This search looked for the share of Br replaced by Cl that gave Rb2SnBr6 (Fm-3m) a mean nearest-neighbour distance of 2.72 Å, within 0.01 Å. The mean nearest-neighbour distance was calculated with PBEsol, using VASP. Calculations could be done only for the settings 0, 33.3, 66.7, 83.3 and 100 %, and no values between or beyond these were available.

The first setting tried was 100 %, and the result was 2.69 Å. Since the first run had been at the end of the available settings and its value was too low, the remaining candidates all lay on one side. Running 66.7 % next gave 2.75 Å. A straight line through the last two runs reached the target at about 83 %. The nearest available setting was 83.3 %, which gave 2.72 Å. This result was close enough to the target of 2.72 Å, and the search was stopped after three runs.